I ran AM05 in VASP to find the share of Sn replaced by Pb at which CsSnI3 (P4/mbm) reaches a band gap of 0.64 eV. The tolerance was 0.05 eV. The structures were not relaxed with the method used here. That step was done with PBE. Any run would have to use one of 0, 25, 50, 75 and 100 %.

The first run, at 50 %, gives 1.04 eV. This is too high. I needed a second point to see the direction. At 100 % I get 1.57 eV. Wrong direction. At 25 %, on the other side, the result is 0.84 eV. A linear estimate through the last two runs points to about 4 %. 0 % is the nearest setting available, and it gives 0.63 eV. That is within the tolerance, so the search stops here.